# Finding the biaxial strain in the (11-20) plane at which AlInO3 (R3c) reaches a target minimum direct gap

Question: what biaxial strain in the (11-20) plane gives AlInO3 (R3c) a minimum direct gap of 2.07 eV, within 0.02 eV? The runs below use PBEsol as implemented in VASP 6.6.1. Available settings: 0, +1.5, +3 and +4.5 %. Calculations at other settings are not possible.

I start at 0 % and obtain 2.40 eV. My first run used the setting at one end of the range, and its result came out too high. That leaves only settings on one side, so I ran +1.5 % next, which gives 2.30 eV. Fitting a straight line to the last two runs, I expect the target near +4.9 %. The run at +4.5 %, the nearest option, gives 2.07 eV. This meets the target within the tolerance, which ends the search after three runs.

Table of runs, in order of execution:

| strain (%) | minimum direct gap (eV) |
|---|---|
| 0 | 2.40 |
| 1.5 | 2.30 |
| 4.5 | 2.07 |